The question here is which share of Sr replaced by Ca brings the Young's modulus of Sr6GeSnO2 (P4/mmm) to 71.0 GPa, within 1.0 GPa. We answer it with SevenNet-0 calculations in SevenNet 0.13.0. The possible settings are 16.7, 66.7, 83.3 and 100 %. Runs at other values are not an option.

At 100 %, the first calculation comes out at 78.5 GPa. The opening run sat at one end of the range of settings, and its value was too high. With only one direction left to explore, we move to 83.3 %, which produces 76.1 GPa. The last two runs, joined by a straight line, reach the target at roughly 48 %. So the next run is at 66.7 %, the nearest setting available, giving 71.5 GPa. That is within the tolerance, so the search ends here after three runs.